The task was to find the strain along [001] under uniaxial stress that brought the minimum direct gap of C (diamond) to 5.03 eV, within 0.03 eV. Each run was a PBEsol calculation done in Quantum ESPRESSO 7.5. We could only run calculations at -3, -2, -1 and 0 %, so we limited the search to these settings.

At 0 %, the first calculation gave 5.59 eV.

We had started at one end of the range, and the result there was already too high. Because no setting lay further out on that side, the search could only continue in the other direction. The next run used −1 % and returned 5.40 eV.

A linear estimate from the last two runs put the target near −2.9 %. We used −3 %, the closest setting we could take, and obtained 5.03 eV.

That met the target: at −3 % the value was 5.03 eV. We needed three runs in total to reach 5.03 eV.